We look for the pressure at which Co2Sn3Pb (Fmm2) has a change in volume per atom of −6.124 % (to within 0.200 %), using PBEsol in the unnamed plane-wave code. Runs can be performed at 2, 4, 6 and 8 GPa, but not at any intermediate setting.

We start at 2 GPa, which gives −1.756 %. A value that is too high at an end setting leaves only one direction open. Moving that way, we try 4 GPa next and find −3.337 %. A linear estimate from the last two results points to about 7.5 GPa, so we run at 8 GPa and obtain −6.091 %. This lies within the tolerance, which completes the search.